Target density among crystals that contain oxygen

Among 11 crystals that contain oxygen, one with a density of 5.6 g/cm³ ± 0.1 g/cm³ is to be found. PBEsol calculations in Quantum ESPRESSO 7.5 are made for one candidate at a time. Already available for all candidates is the mean atomic mass, as listed below.

| candidate | structure | mean atomic mass (u) |
|---|---|---|
| YGaCu2O4 | Imm2 | 44 |
| Ge3N2O3 | Cmc2_1 | 37 |
| BaZr2PbO6 | Pmm2 | 62 |
| Mg2TiGeO6 | C2/m | 27 |
| LaAlGa2O6 | R3 | 40 |
| LiTa2CuO6 | R3 | 53 |
| ZrO2 | C2/m | 41 |
| KLaRu2O6 | P4/mmm | 48 |
| BaTaSbO6 | P312 | 60 |
| ZrGe2SnO8 | Cmmm | 40 |
| MgTa2O6 | P4_2/mnm | 54 |

The candidates were chosen with the help of a trend seen in earlier results for crystals that contain oxygen: where the mean atomic mass is higher, the density is mostly higher as well.

A first calculation for ZrGe2SnO8 yields 6.1 g/cm³.

Since the value is too high, a lower mean atomic mass is looked for. Ge3N2O3 (37 u) is chosen and gives 5.6 g/cm³.

Since the result lies within the tolerance of the target, the search among the crystals is ended here, after two runs.